The band gap is to be calculated, candidate by candidate, for 11 crystals of 5 elements until one matches 1.0 eV within 0.2 eV. All runs use WC in GPAW. The crystal structures were relaxed beforehand with r2SCAN. The table lists each candidate with its known mean atomic mass.

```
candidate       structure  mean atomic mass (u)
Zn2Cu4GeSnSe8        Amm2                  75.5
Ba2Zr4SnPbO12        Amm2                  57.9
YSc3ZrHfO10            Cm                  40.8
KLaZrSnO6             I-4                  48.4
Al2GaIn5Sb2As6         Pm                  86.9
Mg2GaAgSe2S2       Pmn2_1                  56.0
MgCd6Hg5Te6S6        P31m                 110.8
Na2ScPCO7          P2_1/m                  20.5
SrAlGaGe2O8            P3                  35.2
HfAlGaMoO8             Cm                  41.6
Mg2CdHgSeS3          Amm2                  67.1
```

For crystals of 5 elements, a smaller band gap has mostly been found together with a higher mean atomic mass, and the selection relies on this. The first candidate is Na2ScPCO7, with a band gap of 4.4 eV. Too high: the next candidate needs a higher mean atomic mass. Mg2CdHgSeS3, at 67.1 u, yields 1.1 eV. No further candidates need to be examined, since this crystal meets the tolerance.